### Share of Ni replaced by Fe as a route to a target density of states near the Fermi level in Ni2B (I4/mcm)

At what share of Ni replaced by Fe does the density of states near the Fermi level of Ni2B (I4/mcm) reach 0.712 states/eV per atom within 0.003 states/eV per atom? Runs with LDA in CP2K settle this. All structures were first relaxed with PBE and then used for these calculations. Calculations are available only at 0, 62.5, 87.5 and 100 %, so the answer must be chosen from these settings.

At 0 %, the starting point, the result is 0.633 states/eV per atom.
The value from the first run, made at a limiting setting, falls below the target. The search therefore continues on the only side left, where 62.5 % gives 0.702 states/eV per atom.
The change was in the right direction yet fell short, and 87.5 % is tried next, with 0.710 states/eV per atom as the result.
This meets the target of 0.712 states/eV per atom within the tolerance, and no further runs are needed.